# Protocol: finding a chosen mean nearest-neighbour distance within a set of crystals that contain oxygen

Which of 13 crystals that contain oxygen has a mean nearest-neighbour distance of 2.148 Å, within 0.020 Å? The mean nearest-neighbour distance is calculated for one candidate at a time with SevenNet-0 in SevenNet. For every candidate, the mean atomic mass is known in advance:

<table>
<tr><th>candidate</th><th>structure</th><th>mean atomic mass (u)</th></tr>
<tr><td>LaYZnO4</td><td>I4mm</td><td>51.03</td></tr>
<tr><td>Sr2Ti2P2OF2</td><td>I4/mmm</td><td>42.99</td></tr>
<tr><td>Ca8Bi3SbO2</td><td>Amm2</td><td>78.67</td></tr>
<tr><td>HfSi2O6</td><td>C222</td><td>36.74</td></tr>
<tr><td>Si3SnO8</td><td>Imm2</td><td>27.58</td></tr>
<tr><td>BaHfTi2O6</td><td>R32</td><td>50.75</td></tr>
<tr><td>KLaSn2O6</td><td>I-42m</td><td>51.14</td></tr>
<tr><td>K2CO3</td><td>C2/c</td><td>23.03</td></tr>
<tr><td>AlBiO4</td><td>P-42_1m</td><td>49.99</td></tr>
<tr><td>LaGdCu2O4</td><td>C2/m</td><td>60.91</td></tr>
<tr><td>Ti2SiGeO8</td><td>I-4</td><td>27.04</td></tr>
<tr><td>ZrSi2SnO8</td><td>Immm</td><td>32.84</td></tr>
<tr><td>Cu4SiSnO8</td><td>C2/m</td><td>37.78</td></tr>
</table>

For crystals that contain oxygen, earlier results suggest that the mean atomic mass and the mean nearest-neighbour distance mostly rise together. Candidates with a higher mean atomic mass are therefore expected to have a larger mean nearest-neighbour distance. Candidate 1 is Cu4SiSnO8, giving 1.907 Å. Since the value is too low, the next crystal should have a higher mean atomic mass. The choice is KLaSn2O6, at 51.14 u, and it yields 2.193 Å. A linear estimate from the last two results places the target near a mean atomic mass of 49.04 u. The closest remaining candidate is AlBiO4, with 49.99 u, which yields 1.967 Å. The value is too low. We move to a higher mean atomic mass and take LaYZnO4 (51.03 u), which gives 2.092 Å. The search ends here without a match. From the results so far and the rule that guided the search, the wanted crystal should have a mean atomic mass between 51.03 u and 51.14 u, but none of the untried candidates falls in that range. The closest result was that of KLaSn2O6, with 2.193 Å.